Target: a lattice parameter c of 10.3811 Å (within 0.0300 Å) for In5Sb2As3 (Cm). The share of In replaced by Al is varied and each setting is calculated with PBEsol+D3(BJ) in SIESTA 5.4.2. Calculations are available only at 0, 20, 60, 80 and 100 %.

The first run, at 100 %, gives 10.1237 Å. Because the first run, at the end of the range, gave too low a value, all remaining candidates lie on one side. The next is 60 %, with a result of 10.3701 Å. With this run the target of 10.3811 Å is reached within the tolerance, after two runs in all.